Finding the share of Zn replaced by Cd that gives Mg4Zn3O7 (C2/m) the right band gap

Calculations with HSE03 in the unnamed code are used to track down the share of Zn replaced by Cd at which the band gap of Mg4Zn3O7 (C2/m) comes to 2.492 eV, allowing a margin of 0.080 eV. These calculations started from structures already relaxed with r2SCAN. Runs are available at 0, 33.3, 66.7 and 100 % and at no other settings.

A first calculation at 0 % yields 3.850 eV. The search began at the edge of the range, where the result turned out too high. That narrowed the options to settings on one side only, and the following run, with 66.7 %, gives 2.518 eV. That is within the tolerance, so the search ends there, after two runs.